### Searching crystals of space group I-4 for a given longitudinal speed of sound

Find which of 11 crystals of space group I-4 has a longitudinal speed of sound within 0.100 km/s of 3.281 km/s. Each candidate is calculated in turn, using MACE-MPA-0 in MACE. From earlier calculations, the mean nearest-neighbour distances of the candidates are as follows.

```
candidate    mean nearest-neighbour distance (Å)
ZrHfGe2O8                                 1.8557
BeSeO4                                    1.6427
Al4As3PO16                                1.6799
CdCuAgSiS4                                2.2852
Ba2WTeO8                                  1.9932
Ga4SiGeS2                                 2.4055
Al4AsP3O16                                1.6080
AlCdCuHgSe4                               2.5060
ZrHfTiGeO8                                1.8859
ZnCdSn2Sb4                                2.7410
MgCdSi2P4                                 2.3466
```

In earlier results for crystals of space group I-4, the mean nearest-neighbour distance and longitudinal speed of sound mostly move in opposite directions, a larger mean nearest-neighbour distance going with a lower longitudinal speed of sound. This shapes the choice. The first candidate is Al4As3PO16. Its longitudinal speed of sound comes out at 4.414 km/s. The value is too high. Moving to a larger mean nearest-neighbour distance, Ba2WTeO8 (1.9932 Å) gives 4.031 km/s. Linearly, the target corresponds to a mean nearest-neighbour distance of about 2.6067 Å. Among the remaining crystals, AlCdCuHgSe4, with 2.5060 Å, is nearest. It gives 3.546 km/s. Too high. We therefore take ZnCdSn2Sb4, whose mean nearest-neighbour distance is larger (2.7410 Å), and obtain 3.274 km/s. That is close enough to the target, so this crystal is the answer.